This section finds the pressure at which TaNbAsP (Imm2) has a lattice parameter a of 3.329 Å, within 0.002 Å. The runs use MACE-MPA-0 in MACE. The available runs are limited to 0, 2.5, 5, 7.5 and 10 GPa.

The first run, at 0 GPa, gives 3.342 Å. So far the value is too high. It is known that pressure usually shortens the lattice parameters. The search therefore moves to 5 GPa, which gives 3.317 Å. A straight line through the last two points crosses the target at about 2.6 GPa. The run at 2.5 GPa, the nearest setting, gives 3.329 Å. The target is met at 2.5 GPa, with 3.329 Å. In total, three runs were made.